**Selecting from crystals of space group P-3m1 by minimum optical phonon frequency**

We seek, among 13 crystals of space group P-3m1, a crystal with a minimum optical phonon frequency of 46.84 cm⁻¹. A deviation of 4.00 cm⁻¹ is accepted. Each candidate is calculated separately with PBEsol, using VASP.

The mean nearest-neighbour distance of each candidate is known from earlier calculations. The values are listed below.

| candidate | mean nearest-neighbour distance (Å) |
|---|---|
| NiRu2 | 2.590 |
| Al3Cu2 | 2.458 |
| Hf3C2N | 2.267 |
| Li2CuCl3 | 2.517 |
| CaCd2P2 | 2.672 |
| Cs3BrCl2 | 3.540 |
| Zr4Al2CN | 2.444 |
| Ti2NbN3 | 2.116 |
| In3Ag2 | 2.845 |
| CoCu | 2.430 |
| Y2SO2 | 2.367 |
| Cd3Pd2 | 2.725 |
| Pb3TeSe2 | 3.083 |

Earlier results for crystals of space group P-3m1 show a pattern. Those with a larger mean nearest-neighbour distance mostly have a lower minimum optical phonon frequency. This guides the choice of candidates.

A first calculation, for Ti2NbN3, gives a minimum optical phonon frequency of 167.57 cm⁻¹.

The value is too high. A larger mean nearest-neighbour distance is called for, so Pb3TeSe2 comes next (3.083 Å). The result is 44.79 cm⁻¹.

This crystal meets the requirement, and the search ends.